The question is which biaxial strain in the (0001) plane brings the minimum direct gap of PtSnS4 (P3m1) to 2.972 eV, within 0.010 eV. Calculations with PBE0 in PySCF answer it. All crystal structures come from an earlier relaxation with PBE+D3(BJ). The available settings are -0.8, 0, +0.8 and +1.6 %. No others can be run.

First setting: -0.8 %. Result: 3.054 eV. The first setting lay at the edge of the range. The resulting value was too high. The search could only continue in one direction. It continued with +0.8 %. The value there is 2.902 eV. A straight line through the last two runs reaches the target near +0.06 %. The nearest available setting is 0 %. It gives 2.971 eV. This matches the target within the tolerance. The search ends here.